The question here is at which pressure the minimum direct gap of Sn3N4 (Fd-3m) reaches 0.68 eV, within 0.03 eV, and calculations with PBE in VASP are used to answer it. It should be kept in mind that the available settings are restricted to 0, 3, 6, 9 and 12 GPa, and no calculation can be performed between or beyond them.

Starting at 12 GPa, one obtains 0.81 eV. The search began at an end of the available settings, where the result proved too high. With every remaining option on the opposite side, the natural next step was 6 GPa, and it produced 0.54 eV. Taking the last two results as lying on a straight line gives an estimate of about 9.1 GPa for the target. The closest setting available is 9 GPa, where the calculation gives 0.68 eV. The value is within the tolerance, so the search stops at this point.

The table below summarises the full sequence of runs just described, from the first to the last.

\begin{tabular}{lr}
\hline
pressure (GPa) & minimum direct gap (eV) \\
\hline
12 & 0.81 \\
6 & 0.54 \\
9 & 0.68 \\
\hline
\end{tabular}